Among 9 crystals that contain mercury, we looked for one with a band gap of 3.42 eV, allowing 0.06 eV, and evaluated the candidates one by one with HSE06 in the unnamed code. All structures were relaxed with PBEsol before these calculations.

The candidates and their known mean atomic mass are as follows.

| candidate | mean atomic mass (u) |
|---|---|
| HgCdTe2 (I-42d) | 142 |
| Ba2CrHgS4 (P4/mmm) | 82 |
| MgCd2HgTe4 (I-4) | 120 |
| Zn2CdHgTe2Se2 (Pm) | 107 |
| HgSnPb2S4 (P2/m) | 108 |
| HgPb2Cl6 (I4/mmm) | 92 |
| Cu2HgSnSe4 (I-42m) | 95 |
| CaMg2Hg3O6 (C2/m) | 66 |
| Hg3SeS2 (Cm) | 124 |

Earlier results for crystals that contain mercury show that those with a higher mean atomic mass mostly have a smaller band gap, which guides the choice among these candidates.

Starting with Zn2CdHgTe2Se2, we obtain 1.10 eV.

This is too low, so we turned to a crystal with a lower mean atomic mass: Ba2CrHgS4, whose mean atomic mass is 82 u, gives 1.59 eV.

The value is below the target, and the next candidate therefore has a lower mean atomic mass. For CaMg2Hg3O6, with 66 u, the result is 3.41 eV.

The target, 3.42 eV, is thus matched within the tolerance, and the search ends with this crystal after three runs.